**Identifying, among crystals of space group Immm, a crystal with a given maximum zone-centre phonon frequency without LO shift**

The question is which of 11 crystals of space group Immm has a maximum zone-centre phonon frequency without LO shift of 355.02 cm⁻¹, within 30.00 cm⁻¹. The maximum zone-centre phonon frequency without LO shift is calculated with MACE-MPA-0 in MACE, one candidate at a time.

The table below gives the known mean atomic mass of every candidate.

| candidate | mean atomic mass (u) |
|---|---|
| HgPb2S3 | 118.5 |
| Co2Rh | 73.6 |
| HgPb2Te3 | 166.3 |
| NiRh2 | 88.2 |
| Mn2Co3 | 57.3 |
| HgPb2Se3 | 142.0 |
| HfSi2SnO8 | 40.1 |
| TaNbAl2O8 | 38.0 |
| ZrRu2N3 | 55.9 |
| Au8S | 178.6 |
| Ta3WSi8 | 79.3 |

For crystals of space group Immm, earlier calculations indicate that the maximum zone-centre phonon frequency without LO shift is mostly lower where the mean atomic mass is higher. The search made use of this.

1. Starting with Co2Rh, the calculation gives a maximum zone-centre phonon frequency without LO shift of 212.26 cm⁻¹.
2. Too low a value calls for a lower mean atomic mass, so HfSi2SnO8, with 40.1 u, follows and gives 844.93 cm⁻¹.
3. The straight line connecting the two most recent results reaches the target at a mean atomic mass of about 66.0 u, so Mn2Co3, with 57.3 u, is calculated next. It gives 185.27 cm⁻¹.
4. From the last two results, a linear estimate points to a mean atomic mass of about 52.9 u. Among the crystals not yet calculated, ZrRu2N3 lies nearest, at 55.9 u, and gives 341.77 cm⁻¹.

Its result meets the target of 355.02 cm⁻¹ within the tolerance, which identifies it as the crystal sought.